# Finding the pressure that gives InSn (Cmme) a target maximum zone-centre phonon frequency without LO shift

Calculations with rev-vdW-DF2 in CP2K are used to find the pressure at which InSn (Cmme) has a maximum zone-centre phonon frequency without LO shift of 94 cm⁻¹, within 1 cm⁻¹. The workflow accepts 0, 0.5, 1 and 1.5 GPa as settings and no others.

At 0 GPa, the first run yields 84 cm⁻¹.

With the first run at an end of the range and its value too low, only one direction is left to explore. The workflow continues with 1 GPa: 91 cm⁻¹.

Drawing a straight line through the last two results puts the target near 1.43 GPa. The next run uses 1.5 GPa and gives 94 cm⁻¹.

That lies within the tolerance, which ends the search.

The complete sequence of runs, as performed, is given in the table that follows.

```
pressure (GPa)  max. phonon at Γ, no LO shift (cm⁻¹)
0                                                 84
1                                                 91
1.5                                               94
```